For Na2CO3 (P6_3/mmc), we vary the share of Na replaced by Ag until the formation energy matches −1.10 eV/atom to within 0.06 eV/atom, calculated with r2SCAN in VASP 6.6.1. Only the settings 0, 25, 50, 75 and 100 % are admissible for the calculations.

We start at 100 % and obtain −0.77 eV/atom.

The opening run at the edge of the range produced a value that is too high. With one side excluded, the search continues at 75 %, which yields −1.07 eV/atom. This lies within the tolerance, and the search ends after two runs.